At which share of Zn replaced by Cd does the volume per atom of MgZn3O4 (Amm2) come to 14.6 Å³, give or take 0.2 Å³? We answer this with r2SCAN runs in VASP. The available settings are limited to 0, 33.3, 66.7 and 100 %, and the answer must be sought among these.

We started at 0 % and got 12.4 Å³.

Since the first run already used an extreme setting and its value was too low, the search can only move one way. 33.3 % is next and gives 13.5 Å³.

The linear estimate says about 67 %. We ran the nearest available setting, 66.7 %, and got 14.7 Å³.

This falls within the tolerance of the target, and the search ends after three runs.

Below is the full list of runs described above, kept in run order.

```
share replaced (%)  volume per atom (Å³)
0                                   12.4
33.3                                13.5
66.7                                14.7
```